**Searching crystals that contain gold for a target density**

Which of 11 crystals that contain gold has a density of 9.1 g/cm³, within 0.3 g/cm³? To find out, we calculate the density with PBEsol in SIESTA for one candidate after another. The table below gives the mean atomic mass of every candidate, which is known beforehand.

```
candidate              mean atomic mass (u)
TiAlAu (half-Heusler)                 90.61
Ag2AuSn (P3m1)                       132.85
LaScAu2O4 (C2/m)                      80.23
InAuPtSn (P3m1)                      156.40
AuSn2 (fluorite)                     144.80
AuPt (P4/mmm)                        196.03
Li4Au2SnPb (R3m)                      93.45
Cu2Ag3AuSn2 (R3m)                    110.64
LuAu (CsCl type)                     185.97
AuPbO2 (P6_3/mmc)                    109.04
Cu3AuSn4 (C2/m)                      107.81
```

We rely on a trend seen in earlier results for crystals that contain gold. Those with a higher mean atomic mass mostly have a higher density.

First we calculate AuSn2, which gives 9.6 g/cm³. The result lies above the target, so the search moves to a lower mean atomic mass. Cu2Ag3AuSn2, at 110.64 u, gives 10.7 g/cm³. This did not go as the rule of thumb suggested: Cu2Ag3AuSn2 is further from the target. The mean atomic mass is only part of the picture, so we continue. Since the result exceeds the target, the next choice is Li4Au2SnPb, whose mean atomic mass of 93.45 u is lower. It yields 8.8 g/cm³. So this is the crystal that was looked for, and no further candidates need to be checked.